# Screening crystals of space group P6_3/mmc for a wanted band gap

Which of these 9 crystals of space group P6_3/mmc reaches a band gap of 0.735 eV (within 0.100 eV)? We check one candidate after another with B3PW91 calculations in PySCF 2.15.1. These calculations start from structures that had already been relaxed with PBEsol. We already have the mean atomic mass for each candidate, so we list it here:

| candidate | mean atomic mass (u) |
|---|---|
| Rb2S | 67.7 |
| BaAgSb | 122.3 |
| BaAgAs | 106.7 |
| Li3Sb | 35.6 |
| Li3As | 23.9 |
| BaAgBi | 151.4 |
| Ge | 72.6 |
| Li3P | 12.9 |
| CsF | 76.0 |

For crystals of space group P6_3/mmc, earlier results suggest that the mean atomic mass and the band gap tend to move in opposite directions: a higher mean atomic mass mostly means a smaller band gap. That guides which candidate to try. The first candidate is BaAgAs, and its band gap comes out as 0.941 eV. To bring the value down, we choose a crystal with a higher mean atomic mass, namely BaAgSb (122.3 u). The result is 0.709 eV. This is close enough to the target of 0.735 eV, so the search ends with this crystal after two runs.